Finding the biaxial strain in the (100) plane that gives Zn3CdO4 (Cm) a chosen density

Our task is to find the biaxial strain in the (100) plane for which the density of Zn3CdO4 (Cm) comes to 5.956 g/cm³, allowing a deviation of 0.010 g/cm³. The calculations are done with PBEsol in VASP. Runs were not possible at arbitrary settings. We could use -2, -1, 0, +1 and +2 % and no others.

We begin at 0 % and obtain 6.014 g/cm³. The result so far is too high. Since stretching a crystal usually lowers its density, the next setting should lie on the side that corrects this, so we ran +1 %, which gave 5.962 g/cm³. The value is within the tolerance, which completes the search after two runs.